We are given 17 crystals of space group Imm2 that contain arsenic. We look for one whose band gap equals 0.756 eV to within 0.070 eV. Each candidate is calculated separately with r2SCAN in VASP 6.6.1. The geometries used here come from an earlier relaxation with PBE. For all candidates, the mean atomic mass is known in advance. The values are as follows.

| candidate | mean atomic mass (u) |
|---|---|
| Ga2InAsP2 | 65.19 |
| Al5As4P | 46.56 |
| GaIn4As3P2 | 81.57 |
| Al3As2P | 43.63 |
| HfVAsP | 83.83 |
| Ga2In3Sb3As2 | 99.90 |
| Al3Ga2As3P2 | 50.71 |
| B5As3N2 | 30.68 |
| TaVAsP | 84.45 |
| AlIn2AsP2 | 65.58 |
| In3SbAs2 | 102.68 |
| GaIn2SbAs2 | 95.16 |
| GaIn2As2N | 77.20 |
| Al6InAs6P | 54.09 |
| AlGaInAs3 | 72.72 |
| GaIn2As2P | 80.03 |
| Al5SbAs3P | 51.24 |

Earlier results for crystals of space group Imm2 that contain arsenic show a trend. Those with a higher mean atomic mass mostly have a smaller band gap. We use this to guide the choice.

First we take Al5SbAs3P. Its band gap is 1.434 eV. This is too high. So we choose a crystal with a higher mean atomic mass: AlGaInAs3, with 72.72 u. It gives 0.726 eV. The result agrees with the target 0.756 eV within the tolerance. The search ends with this crystal after two runs.